Target: a mean nearest-neighbour distance of 2.112 Å, within 0.030 Å. Candidates: 15 crystals of three elements. Method: HISS in the unnamed plane-wave code, one crystal per run.

The mean atomic mass is already known for every candidate and is listed below.

```
candidate,mean atomic mass (u)
BaTiO3 (cubic perovskite),46.64
YIn3C3 (P6_3/mmc),67.06
Ti4C3N (Pm-3m),30.19
BaTiSe3 (P4mm),84.42
GaIn6Sb7 (R3),115.07
MgCdGe (half-Heusler),69.78
TiSiC2 (P-4m2),24.99
In6BSb7 (R3),110.86
BaTiSe3 (cubic perovskite),84.42
BaTiS3 (cubic perovskite),56.28
LuIn3C3 (P6_3/mmc),79.35
HfSiC2 (P-4m2),57.65
BaTiO3 (R3m),46.64
Hf4C3N (Pm-3m),95.50
ScIn3C3 (P6_3/mmc),60.78
```

Among crystals of three elements, a higher mean atomic mass has mostly gone with a larger mean nearest-neighbour distance in earlier results, and this guides which candidate to try next.

1. First up is BaTiO3 (cubic perovskite), with a calculated mean nearest-neighbour distance of 2.146 Å.
2. Since the value is too high, the next choice is Ti4C3N, whose mean atomic mass of 30.19 u is lower. It yields 2.132 Å.

This is close enough to the target, and the search among the candidates ends here after two runs.